**Search over biaxial strain in the (10-10) plane for a specified minimum direct gap of CdTe (wurtzite)**

At what biaxial strain in the (10-10) plane does CdTe (wurtzite) have a minimum direct gap of 0.536 eV, within 0.008 eV? This is determined by calculation, using PBEsol in CP2K. For this study, calculations are possible at -1.6, -0.8, 0, +0.8 and +1.6 % and at no other setting.

Starting at 0 %, the value obtained is 0.614 eV. This is too high, and a single run does not show which way to go, so a second run was made at +0.8 %. It gives 0.541 eV. This meets the target of 0.536 eV within tolerance. The search is complete after two runs.